**Which biaxial strain in the (001) plane gives Cd4Te2SeS (Pm) the minimum optical phonon frequency we want**

I search for the biaxial strain in the (001) plane that gives Cd4Te2SeS (Pm) a minimum optical phonon frequency of 26.5 cm⁻¹, within 0.8 cm⁻¹. The runs use PBEsol in the unnamed code. I can run the calculations at -3, -1.5, 0, +1.5 and +3 % and at no other settings.

I start at 0 % and get 24.1 cm⁻¹. That falls short of the target, but one run alone does not show which way to go. At +1.5 % I get 26.7 cm⁻¹. It falls within the tolerance, which ends the search after two runs. Interpolating between the runs, exactly 26.5 cm⁻¹ would come at about +1.38 %.